# The band gap of crystals of two elements: a screening for a specified value

This search aims to identify, among 11 crystals of two elements, one whose band gap equals 0.828 eV within 0.040 eV. The band gap of each candidate is computed individually with PBE+D3 in SIESTA 5.4.2. The geometries were not optimized with the present method. They had been relaxed with PBE+D3(BJ) in advance. The following table lists the candidates with their previously known mean atomic mass.

```json
[
  {"candidate": "Te11Se (C2)", "mean atomic mass (u)": 124},
  {"candidate": "TeSe3 (P3_121)", "mean atomic mass (u)": 91},
  {"candidate": "InS (P6_3/mmc)", "mean atomic mass (u)": 73},
  {"candidate": "Bi2Te3 (R-3m)", "mean atomic mass (u)": 160},
  {"candidate": "GaS (R-3m)", "mean atomic mass (u)": 51},
  {"candidate": "Te7Se5 (P1)", "mean atomic mass (u)": 107},
  {"candidate": "InSe (P6_3/mmc)", "mean atomic mass (u)": 97},
  {"candidate": "GaSe (P6_3/mmc)", "mean atomic mass (u)": 74},
  {"candidate": "Sb2Se3 (Pnma)", "mean atomic mass (u)": 96},
  {"candidate": "GaSe (P6_3mc)", "mean atomic mass (u)": 74},
  {"candidate": "Bi2Se3 (R-3m)", "mean atomic mass (u)": 131}
]
```

The choice of the next candidate is guided by earlier results for crystals of two elements, in which a higher mean atomic mass is mostly accompanied by a smaller band gap.

1. Beginning with GaS, the calculation yields a band gap of 1.607 eV.
2. Since the value exceeds the target, the next candidate should have a higher mean atomic mass. The calculation for InSe, whose mean atomic mass is 97 u, gives 0.418 eV.
3. The result lies below the target. Moving to a lower mean atomic mass, the next candidate is InS (73 u), which gives 0.814 eV.

The result matches the target of 0.828 eV within the tolerance, so this crystal is the one sought, found after three runs.